# Screening sheets that contain zirconium for a target ionisation energy

Target: an ionisation energy of 6.31 eV, within 0.08 eV, among 13 sheets that contain zirconium. Each candidate is calculated in turn using r2SCAN in VASP.

Earlier calculations supply the mean nearest-neighbour distance for the candidates, tabulated here.

| candidate | mean nearest-neighbour distance (Å) |
|---|---|
| Zr3Te2Se3S | 2.70 |
| ZrHf3Se6S2 | 2.62 |
| ZrI2 | 2.94 |
| ZrSnSe3S | 2.60 |
| ZrHf2TiS8 | 2.49 |
| Zr2TeSe2S | 2.66 |
| ZrHf2Se2S4 | 2.57 |
| Zr4TeSe3S4 | 2.63 |
| ZrBr2 | 2.76 |
| Zr2HfS6 | 2.55 |
| Zr4Te5Se3 | 2.78 |
| Zr3TiS8 | 2.50 |
| ZrCl2 | 2.62 |

Earlier results for sheets that contain zirconium show that those with a larger mean nearest-neighbour distance mostly have a lower ionisation energy, which guides the choice. A first calculation, for Zr4TeSe3S4, gives 5.85 eV. The last result is too low, so a crystal with a smaller mean nearest-neighbour distance comes next: ZrHf2Se2S4, at 2.57 Å. It gives 6.34 eV. This crystal is the one sought, and the search ends.